We look for the pressure at which CoSbS3 (P4mm) has a mean nearest-neighbour distance of 2.2518 Å, within 0.0020 Å. The runs use PBEsol in VASP 6.6.1. The available settings are 0, 2.5, 5 and 7.5 GPa. No other settings can be run.

Starting at 7.5 GPa yields 2.2313 Å. So far the result is too low. We know that pressure usually brings the atoms closer together. This points to 5 GPa, which gives 2.2412 Å. A linear estimate from the last two runs points to about 2.3 GPa. We run the nearest setting, 2.5 GPa, and get 2.2527 Å. This lies within the tolerance of the target. The search took three runs.